A density of 6.77 g/cm³, within 0.40 g/cm³, was sought among 10 crystals that contain tantalum by calculating one candidate at a time with PBE in VASP 6.6.1. Each candidate's mean atomic mass, known beforehand, is shown below.

| candidate | structure | mean atomic mass (u) |
|---|---|---|
| ZrTa2N3 | P-62m | 83 |
| K2TaNbSe6 | Pmm2 | 83 |
| LiTaS3 | R3c | 57 |
| Hf3Ta5Si8 | Pm | 104 |
| TaNbP2 | Pmc2_1 | 84 |
| Ti2Ta4WC7 | Cm | 78 |
| Ta5W3 | P2/m | 182 |
| HfTa | CsCl type | 180 |
| Ta2Nb2AsP3 | Pm | 89 |
| BaTaO3 | cubic perovskite | 73 |

The selection was guided by earlier results for crystals that contain tantalum, in which a higher mean atomic mass is mostly accompanied by a higher density.

First, Ti2Ta4WC7 was calculated, yielding a density of 11.89 g/cm³.

The target having been exceeded, LiTaS3 was chosen for its lower mean atomic mass of 57 u. Its calculation gave 4.88 g/cm³.

A straight line through the last two results places the target at a mean atomic mass of about 63 u. Of the remaining candidates, BaTaO3 comes nearest (73 u), and it gave 8.64 g/cm³.

The search was concluded without a match. On the basis of the results obtained and the rule by which the search was guided, the sought crystal would be expected to have a mean atomic mass between 57 u and 73 u, but none of the remaining untried candidates falls in that range. The closest value found was that of BaTaO3, at 8.64 g/cm³.